The aim is a volume per atom of 28.3 Å³ for NaYBi6 (P4/mmm), within 0.1 Å³, by changing the pressure. Each setting was calculated with PET-OMAD-S, using UPET. Since the calculations can only be done at 0, 1.5, 3, 4.5 and 6 GPa, the question really comes down to which of these settings gets closest.

At 0 GPa, the starting point, the result is 29.1 Å³. The current result is too high, and pressure lowers the volume per atom. Putting those two together, the next setting to try was 1.5 GPa. It gave 28.3 Å³. Since this is within the tolerance, the search is finished, with two runs in total.